Transverse strain of Cu2Au (I4/mmm) as a function of strain along [110] under uniaxial stress

This section determines, by PET-MAD-S 1.6 calculations in UPET 0.3.1, the strain along [110] under uniaxial stress for which the transverse strain of Cu2Au (I4/mmm) is -0.29 %, within 0.03 %. No settings other than -1, -0.5, +0.5 and +1 % are accessible to calculation.

The initial run is made at -1 % and gives 0.32 %. At this stage the result was too high. It is known that a crystal that is stretched in one direction usually shrinks across it. Accordingly, the search moved to +0.5 %, where the calculated value was -0.15 %. Drawing a straight line through the two latest results gives about +0.95 % for the target. The run is made at +1 %, the nearest available setting, and yields -0.29 %. As this is within the tolerance of the target value, no further runs were made. The search required three runs.

The table below lists each run in the sequence in which it was performed.

```
strain (%)  transverse strain (%)
-1                           0.32
0.5                         -0.15
1                           -0.29
```